The target is a minimum direct gap of 2.615 eV for SrO (rock salt), within 0.008 eV. We calculate with PBE+D4 in CP2K 2026.2 to locate the thickness of a film with (001) faces that gives it. The crystal structures stem from an earlier PBEsol relaxation. Runs are available at 7.7, 10.3, 12.8 and 15.4 Å and at no other setting.

At 7.7 Å, the first calculation yields 2.541 eV. With the first run at an end setting already too low, the search continues in the one direction left open. It tries 12.8 Å and obtains 2.674 eV. Because 7.7 Å and 12.8 Å give values on either side of the target, we calculate at 10.3 Å, between them. It gives 2.614 eV. This falls inside the tolerance, and no further run is needed.